For YVSe2O2 (P-4m2), the pressure is varied until the volume per atom comes to 18.9 Å³ within 0.1 Å³. Runs use Quantum ESPRESSO 7.5 with PBE. Calculations can be run at 0, 1.5, 3 and 6 GPa and at no other settings.

Starting at 6 GPa, the result is 18.0 Å³. It is known that pressure lowers the volume per atom. As the value so far is too low, 1.5 GPa is chosen next and yields 19.5 Å³.

A straight line through the last two runs reaches the target at about 3.3 GPa. The nearest available setting, 3 GPa, gives 18.9 Å³. This is within the tolerance, so the search ends.

The complete list of runs, in chronological order, is as follows.

| pressure (GPa) | volume per atom (Å³) |
|---|---|
| 6 | 18.0 |
| 1.5 | 19.5 |
| 3 | 18.9 |